### Selecting from crystals of three elements by Debye temperature

This search covers 16 crystals of three elements. We seek a Debye temperature of 390 K within 20 K. Each candidate is calculated in turn with r2SCAN in VASP.

Known values of volume per atom from earlier calculations:

| candidate | volume per atom (Å³) |
|---|---|
| Sc3AlGe (Pm-3m) | 25.114 |
| Hg3PbTe4 (Pm-3m) | 30.020 |
| Mg2SeS (P3m1) | 24.326 |
| TiSnO3 (P4mm) | 13.219 |
| Cd2TeS (P4/mmm) | 24.497 |
| ZrHfN2 (P4/mmm) | 11.773 |
| Rb2PbCl6 (Fm-3m) | 30.113 |
| HfWC (P3m1) | 13.976 |
| In2CdSe4 (spinel) | 26.783 |
| Pb2SeS (P4/mmm) | 28.131 |
| GeSnSe2 (P4/mmm) | 24.759 |
| ZrTaSi2 (P4/mmm) | 18.127 |
| FeCo2Ge (Heusler) | 11.599 |
| GaIn5As6 (P31m) | 27.452 |
| VAlFe2 (Heusler) | 11.319 |
| Ba3GeO (Pm-3m) | 30.968 |

This trend holds for crystals of three elements in earlier results: a larger volume per atom mostly means a lower Debye temperature. It guides the next choice.

The search begins with GeSnSe2, which gives 287 K.

Below the target, the search moves to a smaller volume per atom and takes ZrTaSi2 (18.127 Å³). This gives 369 K.

Since this is too low, a crystal with a smaller volume per atom is taken next: HfWC, with a volume per atom of 13.976 Å³, which gives 406 K.

It meets the target within the tolerance. The search ends after three runs.